## Control of the strain normal to the plane of Co3NiSi3Ge (R3) by biaxial strain in the (0001) plane

PET-OMat-S calculations with UPET locate the biaxial strain in the (0001) plane giving Co3NiSi3Ge (R3) a strain normal to the plane of -0.82 % (tolerance 0.20 %). The accessible settings are restricted to -2, -1, +1 and +2 %.

The run at -1 % returns 0.85 %.

The current value is too high, and a crystal that is stretched in a plane usually gets thinner across it. The search therefore moves to +1 %, with -0.78 %. The result lies within tolerance, so the search stops after two runs.